The aim was to find the biaxial strain in the (001) plane for which La2NCl3 (Ibam) has a density of 4.666 g/cm³, to a tolerance of 0.005 g/cm³. Calculations were carried out with PBEsol in VASP. Runs are available at -0.5, 0, +0.5 and +1 % and at no other settings.

The search started at −0.5 %, where the value obtained was 4.701 g/cm³. It is known that stretching a crystal usually lowers its density. With the current value too high, the search moved to 0 %, where the result was 4.666 g/cm³. The result is within the tolerance, and no further runs were needed. In total the search took two runs.